Out of 10 crystals of space group Pmmm that contain chlorine, I wanted one whose band gap came to 3.5 eV within 0.1 eV. I ran PBEsol calculations in GPAW, one candidate after another. I started from the volume per atom values that earlier calculations had produced for the candidates:

| candidate | volume per atom (Å³) |
|---|---|
| CsSnI2Cl | 40.63 |
| Ca6As2Br3Cl3 | 27.59 |
| Cs2GeSnBr4Cl2 | 34.06 |
| CsBaI2Cl | 48.80 |
| KPbIBrCl | 40.99 |
| Ti2NClF2 | 13.20 |
| CsPbI2Cl | 42.16 |
| CsGeI2Cl | 36.16 |
| CsPbIBrCl | 41.58 |
| RbPbIBrCl | 41.23 |

In earlier results for crystals of space group Pmmm that contain chlorine, the band gap was mostly larger when the volume per atom was larger, which I used to pick the next candidate.

I started with RbPbIBrCl, which gave 1.2 eV. Since the value was too low, I went for CsBaI2Cl, with a larger volume per atom of 48.80 Å³. It came out at 3.5 eV. With this crystal inside the tolerance, the search was complete after two runs.